At which biaxial strain in the (010) plane does the minimum direct gap of BN (Fmm2) reach 5.87 eV, within 0.01 eV? Calculations with HSE06 in VASP answer this. Before these calculations, all structures had been relaxed with rev-vdW-DF2. Values are available at -1, -0.5, 0, +0.5 and +1 %. Other settings have no entries.

We start at 0 %. This gives 5.91 eV. This is too high. One run does not show which way to go, so a second run is made at +0.5 %. It gives 5.87 eV. This is close enough to 5.87 eV. The search is complete.